# Which of the crystals of two elements has the wanted minimum direct gap

Question: which of 12 crystals of two elements has a minimum direct gap of 2.3 eV, within 0.1 eV? We calculate the minimum direct gap with MS2 in GPAW, one candidate at a time. All structures were first relaxed with PBEsol. The calculations here then started from them. The mean atomic mass of every candidate is already known:

```
candidate    structure  mean atomic mass (u)
SrO          rock salt                 51.81
InBr              Cmcm                 97.36
In2O3             R-3c                 55.53
CdSe          wurtzite                 95.69
GeS2             I-42d                 45.58
MgTe       zinc blende                 75.95
Ga2O3              R3m                 37.49
CdS2              Pa-3                 58.84
BaF2          fluorite                 58.44
AlAs          wurtzite                 50.95
CeO2          fluorite                 57.37
InSe              Pnnm                 96.90
```

Among crystals of two elements, a higher mean atomic mass has mostly gone with a smaller minimum direct gap in earlier results, so the search uses that. CdS2 first. Its minimum direct gap is 2.0 eV. Too low, so we go to a lower mean atomic mass: In2O3 (55.53 u), which gives 1.4 eV. The result for In2O3 moved away from the target, against the rule of thumb. So the mean atomic mass is not all that counts. The search goes on. Since that is too low, we pick a crystal with a lower mean atomic mass, namely AlAs at 50.95 u. It gives 2.3 eV. So this is the crystal we were looking for.